This search looks for the strain along a shortest lattice vector under uniaxial stress at which the band gap of In6TeS5 (single layer) equals 1.94 eV, with a tolerance of 0.01 eV. The calculations are done with PBEsol in Quantum ESPRESSO. The accessible settings are limited to -1.5, -0.75, 0, +0.75 and +1.5 %.

Run one is made at 0 % and gives 1.86 eV.

A second point is needed, as the first is too low and says nothing about the trend. At +0.75 % the value is 1.81 eV.

A straight line through the last two runs reaches the target at about -1.20 %. The nearest available setting is -1.5 %, which gives 1.94 eV.

The search ends here, after three runs. The result is within the tolerance.